Strain along [001] under uniaxial stress needed for Ba2TiSnO6 (P4/mmm) to reach a target volume per atom

The task was to find the strain along [001] under uniaxial stress at which the volume per atom of Ba2TiSnO6 (P4/mmm) reached 14.03 Å³, within 0.01 Å³. This was determined with CHGNet 0.3.0 calculations in the chgnet package. Only the settings 0, +0.75, +1.5 and +2.25 % were available for runs.

The starting point was 0 %. The result was 13.93 Å³.

The last result was too low. The next setting, +1.5 %, was chosen on the side indicated by the fact that stretching a crystal usually gives it more volume. It gave 14.02 Å³.

That value lay within the tolerance, and the search was closed.